# Tuning the minimum direct gap of ScAlGa2O6 (R3) by biaxial strain in the (0001) plane

Target: a minimum direct gap of 3.41 eV for ScAlGa2O6 (R3), within 0.05 eV. Calculations with PBE in VASP search over biaxial strain in the (0001) plane. The search is limited to runs at -3, -1.5, 0, +1.5 and +3 %.

Starting at 0 % gives 3.78 eV. One run cannot tell which way lowers the value. A run at −3 % gives 4.10 eV. A straight line through the last two runs reaches the target at about +3.5 %. The nearest available setting, +3 %, gives 3.08 eV. The last two runs, joined by a straight line, point to about +1.1 %. +1.5 % is the closest available and gives 3.43 eV. This is within tolerance of the target, 3.41 eV, and the search ends after four runs.